This report covers a search among 12 crystals of space group R3m for a mean nearest-neighbour distance of 1.89 Å within 0.03 Å. Each candidate is calculated separately with PBE+D4 in VASP. Candidates and their known mean atomic masses:

```
candidate  mean atomic mass (u)
GaInTe2                     110
GaInS2                       62
In2TeSe                     109
MgAlInO4                     33
GaInSe2                      86
Sb2Te2Se                    116
MgCdS2                       50
Al2AsP                       40
GaSe                         74
SiC                          20
ZnCdSe2                      84
GaInSe3                      84
```

For crystals of space group R3m, earlier results link a higher mean atomic mass to a mostly larger mean nearest-neighbour distance. The next candidate is chosen on that basis.

The search begins with GaInTe2, for which the result is 2.69 Å. Too high. Moving to a lower mean atomic mass, MgAlInO4 (33 u) is calculated and yields 1.95 Å. Linear estimate from the last two points: mean atomic mass about 27 u. The closest remaining candidate is SiC, at 20 u, which yields 1.88 Å. The search ends here with this crystal. Total: three runs.